# Band gap of B2PN (single layer) as a function of biaxial strain in its plane: locating a target value

For B2PN (single layer), the biaxial strain in its plane is sought at which the band gap equals 1.748 eV within 0.030 eV. The search uses PBEsol as implemented in VASP. Only the settings -3, -1.5, 0, +1.5 and +3 % are available for these runs.

Run one is made at +3 % and gives 1.842 eV. The first run was made at one end of the range of settings, and its value came out too high. Only settings on one side of it therefore remain, so +1.5 % was run next, giving 1.736 eV. The result is within tolerance, which concludes the search. If the runs are interpolated, 1.748 eV itself would be reached at about +1.67 %.